We seek a crystal among 10 crystals of space group R-3m with a density of 12.1 g/cm³, within 0.3 g/cm³. The density is computed for one candidate at a time. The calculations use PBE in VASP 6.6.1. The table below lists the known mean atomic mass of each candidate.

| candidate | mean atomic mass (u) |
|---|---|
| ZrV | 71.08 |
| CaCdF4 | 38.08 |
| SiBr7 | 73.43 |
| H3C2 | 5.41 |
| SnH | 59.86 |
| Hf2H | 119.33 |
| Au3Sb2 | 166.89 |
| BiSbS4 | 76.50 |
| Mo2As | 88.94 |
| Si3S2 | 29.68 |

Among crystals of space group R-3m, a higher mean atomic mass mostly goes with a higher density. Earlier results show this. We use it to pick the next candidate.

We start with Mo2As. The result is 9.2 g/cm³.

The value is too low. We choose Hf2H, whose mean atomic mass is higher, at 119.33 u. It returns 12.2 g/cm³.

This matches the target of 12.1 g/cm³. The crystal sought is found after two runs.